**A crystal with the wanted minimum direct gap, picked from crystals that contain copper**

Looking for a minimum direct gap of 0.6 eV within 0.1 eV among 8 crystals that contain copper, calculating one candidate at a time with HSE06+D3(BJ)-ATM in the unnamed code. The crystal structures were relaxed beforehand with PBE. Known mean atomic mass values for the candidates:

```
candidate,structure,mean atomic mass (u)
CuScO2,P6_3/mmc,35
GaCuSeS,Cc,61
Al2CuAuO4,P-6m2,47
CsCuAuCl3,Ama2,83
InCuSe2,I-42d,84
YCuO2,P6_3/mmc,46
GaCuO2,P6_3/mmc,41
AlCuO2,P6_3/mmc,31
```

Earlier work on crystals that contain copper suggests a rule of thumb: where the mean atomic mass is higher, the minimum direct gap is mostly smaller. We follow it here.

Al2CuAuO4 goes first and gives 3.0 eV. Too high, so we chose CsCuAuCl3, with a higher mean atomic mass of 83 u. It gives 2.4 eV. Since the value exceeds the target, the next candidate is InCuSe2, whose mean atomic mass is higher at 84 u. Its result is 0.6 eV. So this crystal is the one the search was after. Done after three runs.